The goal is a volume per atom of 11.488 Å³, within 0.009 Å³, for Sc2GaInO6 (R3), and the setting we vary is the biaxial strain in the (0001) plane. All runs use PBEsol in VASP 6.6.1. Because runs can only be done at 0, +0.5, +1 and +1.5 %, the question has to be settled at one of these settings.

Starting from 0 %, the result is 11.428 Å³. Our current value is too low. Physics points the way here: stretching a crystal usually gives it more volume. Following that, we moved to +0.5 % and obtained 11.487 Å³. This lies within the tolerance of the target, so the search ends here, after two runs.